### Searching crystals that contain boron for a chosen elastic constant C33

Task: pick out, from 10 crystals that contain boron, one with an elastic constant C33 of 461.2 GPa (within 9.0 GPa). The elastic constant C33 comes from r2SCAN runs in VASP, one crystal per run.

From earlier calculations we have the formation energy of all candidates. The table lists them.

| candidate | formation energy (eV/atom) |
|---|---|
| GaB2SbAs2 (P3m1) | 0.05 |
| B2SbAs (R3m) | 0.18 |
| B2AsP (P-4m2) | −0.28 |
| ThLaRu6B4 (P6/mmm) | −0.50 |
| AlBN2 (P3m1) | −1.15 |
| ScB2 (P6/mmm) | −0.90 |
| InBP2 (R3m) | 0.07 |
| GaBP2 (R3m) | −0.23 |
| HfB2 (P6/mmm) | −1.08 |
| In2BAsP2 (P3m1) | 0.04 |

Earlier work on crystals that contain boron helps here. In those crystals, the elastic constant C33 mostly falls as the formation energy rises. So we pick candidates accordingly.

The first candidate is ThLaRu6B4. Its elastic constant C33 comes out at 374.2 GPa. Too low. The next candidate should have a lower formation energy. We take ScB2 (−0.90 eV/atom), which gives 394.0 GPa. The value falls short. We choose AlBN2 next, since its formation energy, −1.15 eV/atom, is lower. It gives 664.9 GPa. A straight line through the last two results puts the target at a formation energy of about −0.96 eV/atom. Of the candidates left, HfB2 comes nearest, at −1.08 eV/atom, and it gave 465.8 GPa. This is the crystal we were looking for.